# Matching a wanted density within a set of crystals of space group Pm

The search covered 8 crystals of space group Pm, and the aim was a density of 14.33 g/cm³, within 0.30 g/cm³. The density was obtained for each candidate in turn with MS-PBEl in VASP.

For every candidate, the mean atomic mass had been known beforehand. The values are given below.

\begin{tabular}{lr}
\hline
candidate & mean atomic mass (u) \\
\hline
Si5Sn7 & 80.95 \\
Ta2VCN2 & 75.48 \\
Si5Ge7 & 54.07 \\
Ta2WCN2 & 97.63 \\
Ta2RuCN2 & 83.83 \\
HfTiMo2N2 & 74.38 \\
Ta2NbCN2 & 82.47 \\
Si5C7 & 18.71 \\
\hline
\end{tabular}

In choosing among the candidates, use was made of earlier results for crystals of space group Pm: those with a higher mean atomic mass had mostly shown a higher density.

For Si5Ge7, the first candidate, the density was 4.13 g/cm³.

The result fell short of the target, and a candidate with a higher mean atomic mass was chosen, Ta2WCN2 at 97.63 u. This gave 14.32 g/cm³.

The crystal examined last was accordingly the one being looked for.